Finding the strain along [1-100] under uniaxial stress that gives MnSnPN (P3m1) the uniaxial stress I want

Which strain along [1-100] under uniaxial stress brings the uniaxial stress of MnSnPN (P3m1) to 0.474 GPa, within 0.050 GPa, can be answered with MACE-MPA-0 calculations in MACE 0.3.16, and that is what was done here. We can run the calculation at -1, -0.5, +0.5 and +1 % and at no other setting.

A first calculation at +0.5 % comes out at 0.227 GPa.

The value so far is too low, and since more stretching needs more tensile stress, the next setting to try is +1 %, which gives 0.440 GPa.

That falls within the tolerance, so no further runs are needed.